For NiSi2 (fluorite), the share of Si replaced by Ge is sought at which the linear thermal expansion coefficient at 300 K equals 12.21 ×10⁻⁶/K to within 0.20 ×10⁻⁶/K. The calculations use PBEsol in VASP. Calculations are possible at 0, 37.5, 50, 75 and 100 % and at no other settings.

A first run is made at 100 %. It gives 13.72 ×10⁻⁶/K. The first value, obtained at the extreme setting, exceeds the target. Only one side is left open, and the next run, with 75 %, gives 12.30 ×10⁻⁶/K. The result lies within the tolerance of the target value, so the search is complete after two runs.